Among 12 crystals that contain indium, a crystal with a minimum direct gap of 1.385 eV, within 0.100 eV, was sought by calculating the minimum direct gap of one candidate after another with G0W0@PBEsol in VASP. The atomic positions and cell shapes had been optimized beforehand with PBE. The candidates are listed below together with their known mean atomic masses.

```
candidate          mean atomic mass (u)
YScInN3 (I4mm)                       48
Sc2InN3 (I4/mmm)                     41
Sc3InO6 (R3)                         35
GaInP2 (P-4m2)                       62
YInN2 (P4/nmm)                       58
AlIn2As2P (Cm)                       73
Y2ScInN4 (I-4m2)                     49
AlInO3 (R3c)                         38
Al3InSb4 (Pmm2)                      85
Sc3InN4 (P-43m)                      38
ScInN2 (P4/nmm)                      47
AlInCu2O4 (P-3m1)                    42
```

For crystals that contain indium, earlier calculations indicate that the minimum direct gap is mostly smaller where the mean atomic mass is higher. The search made use of this.

1. The first candidate is YScInN3, whose minimum direct gap comes out as 1.522 eV.
2. Too high a value calls for a higher mean atomic mass, so Y2ScInN4, with 49 u, follows and gives 1.667 eV.
3. Against the general tendency, Y2ScInN4 lies further from the target, indicating that other factors besides the mean atomic mass play a part. Since the value exceeds the target, the next candidate is YInN2, whose mean atomic mass is higher at 58 u. Its result is 1.401 eV.

This crystal is therefore the one that was sought, and the search ended there.